Sought: the biaxial strain in the (0001) plane that brings the band gap of K2TaNbO6 (R3m) to 2.85 eV, within 0.01 eV. Each run uses r2SCAN in VASP 6.6.1. The structures used here had earlier been relaxed with PBE. Runs are restricted to 0, +0.75, +1.5 and +2.25 %, and the search is confined to these settings.

A first run at +1.5 % yields 2.80 eV.

That is too low, and one run does not show which way to go, so a second run follows at 0 %. It gives 2.66 eV.

A linear estimate puts the target at roughly +2.04 %, so the next run is at +2.25 %, the closest setting. It gives 2.87 eV.

Between the adjacent settings +1.5 % and +2.25 % the result crosses 2.85 eV, but neither lands within the tolerance, so no available setting fits. The nearest result is 2.87 eV, from +2.25 %. A straight line through both results meets the target at roughly +2.04 %.

The following table gathers these runs in the order in which they were made.

\begin{tabular}{lr}
\hline
strain (\%) & band gap (eV) \\
\hline
1.5 & 2.80 \\
0 & 2.66 \\
2.25 & 2.87 \\
\hline
\end{tabular}